The biaxial strain in the (110) plane at which the density of Mg2CdHg2Te5 (I-4m2) comes to 5.69 g/cm³, within 0.01 g/cm³, is sought. Calculations were performed with PET-MAD-S 1.6 in UPET 0.3.1. No settings other than -3, -1.5, 0, +1.5 and +3 % were considered in the calculations.

The value obtained in the first run, at 0 %, is 5.74 g/cm³.

The next run used +1.5 %, which gave 5.69 g/cm³. This setting was chosen on the side indicated by physics, since stretching a crystal usually lowers its density and the preceding value was too high.

The deviation from the target is within the tolerance. The search was therefore closed.